Which of 9 crystals that contain selenium has a transverse speed of sound of 1.923 km/s, within 0.020 km/s? We calculate the transverse speed of sound with PET-OMat-S in UPET, one candidate at a time. Each candidate already has a calculated volume per atom. The values are these:

| candidate | structure | volume per atom (Å³) |
|---|---|---|
| InAgSe2 | Amm2 | 29.3 |
| MgCdSe2 | Pmc2_1 | 28.4 |
| Pb4TeSeS2 | P3m1 | 37.6 |
| CdHgSeS | Ima2 | 28.4 |
| ZrWSn2Se8 | C2/m | 27.5 |
| Li2SeS | P6_3mc | 17.9 |
| Ge2SnTe2Se | Cm | 28.5 |
| In2Se2S | Imm2 | 30.2 |
| ZnCdSe2 | Pmc2_1 | 26.6 |

In crystals that contain selenium, a larger volume per atom usually comes with a lower transverse speed of sound, according to earlier results. The search relies on this.

For ZrWSn2Se8, the first candidate, the calculation gives 1.729 km/s. That is too low, so the next candidate has a smaller volume per atom: ZnCdSe2, at 26.6 Å³. It gives 1.932 km/s. This crystal meets the target of 1.923 km/s. The search ends after two runs.